The question here is which of 10 crystals of space group F-43m reaches a density of 7.1 g/cm³, give or take 0.3 g/cm³. We calculated the density one candidate at a time, using PET-OMat-S in UPET.

The table below lists the mean atomic mass of each candidate, which we already know.

```
candidate   mean atomic mass (u)
LiLu4InS8                     77
BaInCuH6                      36
GdMgFe4                       67
ZrAg5                        105
YScGaAu                      100
TaRuGePbO6                    66
ScHfIr4                      165
LuZnInNi                     103
BaSrHfSnO6                    62
CaZrPt4                      152
```

Earlier results for crystals of space group F-43m show that those with a higher mean atomic mass mostly have a higher density. We used this to guide which candidate to try.

For BaInCuH6, our first candidate, we get a density of 4.5 g/cm³. Since this is too low, the next candidate should have a higher mean atomic mass. We chose TaRuGePbO6 (66 u) and got 8.6 g/cm³. A straight line through the last two results puts the target at a mean atomic mass of about 55 u. Of the candidates left, BaSrHfSnO6 comes nearest (62 u), and it gives 7.1 g/cm³. This matches 7.1 g/cm³ within the tolerance, so the search is over.